I search for the biaxial strain in the (001) plane at which the volume per atom of W3MoO12 (Pmm2) comes to 14.158 Å³, accepting a deviation of 0.020 Å³. Each run is a MACE-MPA-0 calculation in MACE. Only the following settings can be computed: -2.4, -1.6, -0.8 and 0 %.

At 0 % I obtain 14.504 Å³. So far the value is too high. From physics, stretching a crystal usually gives it more volume. I therefore continue with -1.6 %, and the result is 14.253 Å³.

I draw a straight line through the last two results. It meets the target near -2.21 %, so I run at -2.4 %, the closest setting, and get 14.148 Å³. The result lies within the tolerance, and I end the search.